# Looking for the right band gap among single layers

Which of 12 single layers has a band gap of 3.38 eV, within 0.08 eV? To find out, we calculate the band gap with PBE+D3 in Quantum ESPRESSO, one candidate at a time. The table below collects the mean nearest-neighbour distance of each candidate, taken from earlier calculations.

| candidate | mean nearest-neighbour distance (Å) |
|---|---|
| CdSnO2 | 2.226 |
| Ga2SeS | 2.416 |
| In2SeS | 2.603 |
| AlB3N4 | 1.500 |
| HgGeCl6 | 2.385 |
| GeS2 | 2.255 |
| InTe | 2.828 |
| Al3BN4 | 1.624 |
| Al2SeS | 2.392 |
| AlBN2 | 1.539 |
| AlN | 1.805 |
| In2S3 | 2.593 |

Earlier results for single layers offer a useful guide: those with a larger mean nearest-neighbour distance mostly have a smaller band gap.

The first candidate is CdSnO2, with a band gap of 1.59 eV. Since the value falls short, we look for a smaller mean nearest-neighbour distance and choose AlBN2, with 1.539 Å. Its result is 3.33 eV. This crystal fits the target of 3.38 eV, and the search ends here.